Search over the biaxial strain in the (0001) plane for a target density in GaInN2 (P3m1)

The target is a density of 6.88 g/cm³ ± 0.01 g/cm³ for GaInN2 (P3m1). The biaxial strain in the (0001) plane is varied and each setting is evaluated with PBEsol in VASP. Calculations are available only at the following settings: -3, -2, -1 and 0 %.

The first run, at 0 %, gives 6.59 g/cm³. The result so far is too low. Given that stretching a crystal usually lowers its density, -1 % is chosen next and yields 6.68 g/cm³. From a straight line through the last two runs, the target lies at about -3.2 %. The run at -3 %, the closest available setting, gives 6.88 g/cm³. This meets the target of 6.88 g/cm³ within tolerance, and the search stops.